Finding a target effective electron mass among crystals of two elements

Which of 10 crystals of two elements has an effective electron mass of 0.361 mₑ, within 0.010 mₑ? The effective electron mass is calculated for one candidate at a time with TPSS in Quantum ESPRESSO. The structures used here come from an earlier relaxation with PBEsol. From earlier calculations, the minimum direct gap values are as follows.

| candidate | structure | minimum direct gap (eV) |
|---|---|---|
| CuCl | wurtzite | 0.86 |
| CaF2 | fluorite | 8.22 |
| MgS | rock salt | 4.18 |
| BP | zinc blende | 3.70 |
| CuBr | wurtzite | 0.78 |
| ZnS | wurtzite | 2.49 |
| MgS | wurtzite | 3.72 |
| BeS | wurtzite | 5.39 |
| CdS | wurtzite | 1.42 |
| NaH | rock salt | 5.09 |

The choice follows a trend seen in earlier results for crystals of two elements: where the minimum direct gap is larger, the effective electron mass is mostly larger. The search starts with CaF2, which gives 0.559 mₑ. The value is above the target, so NaH comes next. Its minimum direct gap, 5.09 eV, is smaller, and its result is 0.484 mₑ. Too high. The next choice is ZnS, whose minimum direct gap is smaller at 2.49 eV. It yields 0.188 mₑ. From the last two points, a linear estimate points to a minimum direct gap of roughly 4.01 eV. MgS (rock salt), with 4.18 eV, is the nearest candidate left. Its result is 0.358 mₑ. The target value 0.361 mₑ is met by this crystal, and the search stops.